**Finding a crystal with a set transverse speed of sound among crystals that contain antimony**

We search 11 crystals that contain antimony for a transverse speed of sound of 1.971 km/s within 0.030 km/s, calculating each candidate separately with PBEsol in VASP. Earlier calculations give the mean nearest-neighbour distance of each candidate, listed below.

| candidate | structure | mean nearest-neighbour distance (Å) |
|---|---|---|
| VNiSb | half-Heusler | 2.52 |
| Al4SbAs2P | Pm | 2.44 |
| BaSbPO2 | P4/mmm | 2.38 |
| Be2SiSnSbAs3 | P1 | 2.33 |
| AlInSbP | P-4m2 | 2.54 |
| NbVFe2Sb2 | P-4m2 | 2.51 |
| Al8SbAs7 | Pmm2 | 2.47 |
| Mg2AgSb | Heusler | 3.01 |
| B6Sb5As | Cm | 2.18 |
| Ga4SbP3 | P6_3mc | 2.39 |
| Al6Sb2As3P | C2 | 2.47 |

Among crystals that contain antimony, a larger mean nearest-neighbour distance mostly goes with a lower transverse speed of sound, according to earlier results. The search uses this to pick candidates.

For Al6Sb2As3P, the first candidate, the calculation yields 3.084 km/s.

The result exceeds the target. We pick Mg2AgSb, with a larger mean nearest-neighbour distance of 3.01 Å, and obtain 1.976 km/s.

This crystal meets the target, and the search ends.